### Lattice parameter c of CoNi4Si10 (I4/m) as a function of pressure

Target: a lattice parameter c of 5.3574 Å ± 0.0050 Å for CoNi4Si10 (I4/m). Parameter varied: pressure. Method: LDA, VASP 6.6.1. The protocol allows calculations at 0, 2.5, 5 and 10 GPa and at no intermediate or further settings.

An initial run at 2.5 GPa returns 5.3307 Å. The current result is too low. It is known that pressure usually shortens the lattice parameters, so the search moves to 0 GPa, where the value is 5.3597 Å. This meets the target of 5.3574 Å within the tolerance, and the search stops here. Exactly 5.3574 Å would, by interpolation, correspond to about 0.20 GPa.